Finding the pressure that gives ZrHf2TiS8 (P-42m) a prescribed lattice parameter c

For ZrHf2TiS8 (P-42m), the lattice parameter c depends on the pressure. The aim is to find the setting that gives 6.084 Å within a tolerance of 0.010 Å, and PBE calculations in CP2K 2026.2 are used for this. Calculations can be carried out at the following settings only: 0, 2.5, 5, 7.5 and 10 GPa.

First, the calculation is carried out at 2.5 GPa. The result is 6.219 Å. The next setting is fixed by the observation that pressure usually shortens the lattice parameters. As the present value is too high, the run is made at 7.5 GPa. It gives 6.122 Å. If the last two points are joined by a straight line, the target is met at roughly 9.5 GPa. At 10 GPa, the nearest setting that can be used, the result is 6.081 Å. Since this lies within the tolerance, no further run is needed.